This section searches 16 crystals of space group R3m for a band gap of 0.62 eV within 0.10 eV, calculating one candidate after another with LDA in CP2K 2026.2. Structures: relaxed with r2SCAN prior to these calculations. The mean atomic mass of each candidate is already known and is listed below.

```
candidate    mean atomic mass (u)
In5B2N7                      49.6
Ga7Sb3As4                    82.4
Cs2CdSeSO6                   53.2
AlGa4P5                      46.1
Ti3Co7Mo3                    64.9
CdPbSeS                     107.7
Al2B3N5                      15.6
Ga5As4P                      67.9
CdPb4Te4S                   148.4
Ga3In2SbAs4                  86.0
Al2O3                        20.4
Al3B4N7                      15.9
Al5Sb3P2                     56.2
CaZrNi2Sb2                   82.0
AlBSbN                       43.4
Al3Ga2P5                     37.5
```

Earlier results for crystals of space group R3m show that those with a higher mean atomic mass mostly have a smaller band gap. This guides the choice of the next candidate.

1. Cs2CdSeSO6 is calculated first. Its band gap is 2.87 eV.
2. Too high. Next: CdPbSeS, with a higher mean atomic mass (107.7 u). Result: 0.55 eV.

The tolerance is met, and this crystal is the one looked for. The search took two runs.